**Reaching a target volume per atom in Sr2CuWO6 (I4/m) through the strain along [100] under uniaxial stress**

Runs with SevenNet-0 in SevenNet were used to locate the strain along [100] under uniaxial stress at which the volume per atom of Sr2CuWO6 (I4/m) equals 13.050 Å³ to within 0.010 Å³. Runs are restricted to the following settings: -3, -1.5, 0, +1.5 and +3 %.

A first calculation at -3 % returns 12.840 Å³. So far the value is too low. The next setting follows from the fact that stretching a crystal usually gives it more volume, which points to -1.5 %. Its result is 12.899 Å³. A straight line through the last two runs reaches the target at about +2.3 %. The nearest available setting is +3 %, which gives 13.056 Å³. With this result inside the tolerance, the search is complete after three runs.